The following question is considered: at which volume per atom is a pressure of 0.9 GPa obtained for Tl (fcc), within 0.2 GPa? It is answered by calculations with revPBE in VASP. The settings open to calculation are restricted to 30.245, 31.56, 32.875, 34.191, 35.505 and 36.82 Å³.

The starting point is 32.875 Å³, for which −0.1 GPa is found. Because the current result is too low and a smaller volume means a higher pressure, the search proceeds to 30.245 Å³. The value found there is 2.1 GPa. If the last two runs are joined by a straight line, the target is reached at about 31.7 Å³. The nearest setting that can be used is 31.56 Å³, where the value is 0.9 GPa. Since this falls within the tolerance, the search is complete, three runs having been made.

All runs described in the preceding paragraphs are collected in the following table, in the order in which they were performed.

| volume per atom (Å³) | pressure (GPa) |
|---|---|
| 32.875 | −0.1 |
| 30.245 | 2.1 |
| 31.56 | 0.9 |